At which strain along [0001] under uniaxial stress does the volume per atom of GaInSb2 (R3m) reach 32.6 Å³, within 0.1 Å³? Calculations with PBE+D3(BJ) in CP2K 2026.2 answer this. Only the values -1, 0, +1 and +2 % can be sampled in the calculations.

A first run at 0 % yields 32.2 Å³.

The value so far is too low. We know that stretching a crystal usually gives it more volume. The next run therefore used +1 %. It gave 32.4 Å³.

The last two runs, joined by a straight line, point to about +2.0 %. At +2 %, the nearest available setting, the result is 32.6 Å³.

This result lies close enough to the target of 32.6 Å³. The search stops after three runs.

The runs are collected in the table that follows, in the order they were carried out.

```
strain (%)	volume per atom (Å³)
0	32.2
1	32.4
2	32.6
```